We seek the biaxial strain in the (001) plane at which SiO2 (rutile) attains a band gap of 5.54 eV, within 0.05 eV, using PBE calculations in FLEUR. All structures had been relaxed beforehand at the PBEsol level. Calculations are, however, available only at -1.5, 0, +1.5 and +3 %, so the answer must be drawn from these settings alone.

At 0 %, the calculation yields 5.38 eV.

The result lies below the target, but one run cannot indicate the direction to move. A second run at +3 % gives 4.93 eV.

Taking the last two results to lie on a straight line gives an estimate of about -1.1 %, and the run is made at the nearest available setting, -1.5 %. It gives 5.64 eV.

The available settings do not permit the target to be met. The results for -1.5 % and 0 %, which are neighbours, lie on either side of 5.54 eV, yet each misses it by more than the tolerance. -1.5 % gives the closest value, 5.64 eV. A straight line between the two results crosses the target at around -0.9 %.